I looked for the biaxial strain in the (001) plane that brings the minimum direct gap of Al2GaAsP2 (Cm) to 1.107 eV, within 0.020 eV, using PBE in VASP 6.6.1 and trying one setting after another. Runs are possible only at 0, +1, +2 and +3 %, so that is the set of settings to choose from.

The first run, at 0 %, gave 1.577 eV. With the first run at the very end of the range and its value too high, there was just one direction left to go. +1 % came next and gave 1.463 eV. This was in the right direction but still short, so I continued to +2 % and got 1.318 eV. The last two runs, joined by a straight line, point to about +3.5 %. I ran the nearest setting available, +3 %, which came out at 1.099 eV. Since this lies within the tolerance, the search was complete after four runs.